### Selection of a crystal from crystals of space group Imm2 by its effective electron mass

Which of 10 crystals of space group Imm2 has an effective electron mass of 0.167 mₑ, within 0.010 mₑ? The effective electron mass is calculated for one candidate at a time, with r2SCAN in the unnamed code.

Values of the band gap from earlier calculations are given below for all candidates.

| candidate | band gap (eV) |
|---|---|
| ZnCdHgSe3 | 0.53 |
| ZnCdHgS3 | 1.05 |
| ScGa2InO6 | 3.00 |
| ZnCd2S3 | 1.77 |
| In2Se2S | 1.20 |
| LuYIn2O6 | 2.66 |
| Si2GeSnO8 | 3.55 |
| K4HfCO6 | 3.82 |
| Ga2In3As2P3 | 0.79 |
| ZnCdHgTe3 | 0.65 |

For crystals of space group Imm2, earlier results indicate that the band gap and the effective electron mass mostly rise together. Candidates were therefore chosen on this basis. For the first candidate, Si2GeSnO8, a value of 0.332 mₑ is found. Since the value is too high, a candidate with a smaller band gap is chosen. LuYIn2O6 (2.66 eV) gives 0.379 mₑ. The result for LuYIn2O6 has moved away from the target, against the rule of thumb, so the band gap is not all that counts. The search is continued. Since the value is too high, a candidate with a smaller band gap is chosen. ZnCdHgS3 (1.05 eV) gives 0.124 mₑ. The straight line through the two latest results indicates a band gap of about 1.32 eV. Among those left, In2Se2S, at 1.20 eV, is nearest. It yields 0.171 mₑ. The target of 0.167 mₑ is matched within the tolerance by this crystal, and the search was closed after four runs.